I wanted to know at which biaxial strain in the (001) plane the mean nearest-neighbour distance of Al2GaN3 (Cmc2_1) would come to 1.8843 Å, within 0.0020 Å. This was worked out with PBEsol calculations in the unnamed plane-wave code. The only settings at which runs could be carried out were -2.4, -1.6, -0.8 and 0 %.

The first run, at 0 %, gave 1.8987 Å. At this point the value was too high. From physics, stretching a crystal usually moves its atoms apart. Following this, -0.8 % was run next and gave 1.8895 Å.

The last two runs, joined by a straight line, pointed to about -1.25 %. Since the nearest available setting was -1.6 %, the run was made there. It gave 1.8805 Å. In the end no available setting worked. The target, 1.8843 Å, was between the values from -1.6 % and -0.8 %, and both missed the tolerance. The best of these was -1.6 % at 1.8805 Å. A linear fit between the two results suggested about -1.26 %.